Using PET-OMat-S in UPET 0.3.1, we search for the biaxial strain in the (001) plane that gives CrP (Pnma) a mean nearest-neighbour distance of 2.313 Å, within 0.001 Å. At settings other than -0.75, 0, +0.75 and +1.5 %, no runs could be done.

The search begins at 0 %, and the result there is 2.305 Å. Up to this point the value was too low. It is known that stretching a crystal usually moves its atoms apart, so the search moved to +1.5 % and obtained 2.317 Å.

A linear estimate from the last two runs puts the target at about +1.00 %, so the next run is at +0.75 %, the nearest setting available. It gives 2.313 Å. The result lies close enough to 2.313 Å to count as a match, and the search stopped here.

The runs described so far are summarised below in the order in which they were made.

| strain (%) | mean nearest-neighbour distance (Å) |
|---|---|
| 0 | 2.305 |
| 1.5 | 2.317 |
| 0.75 | 2.313 |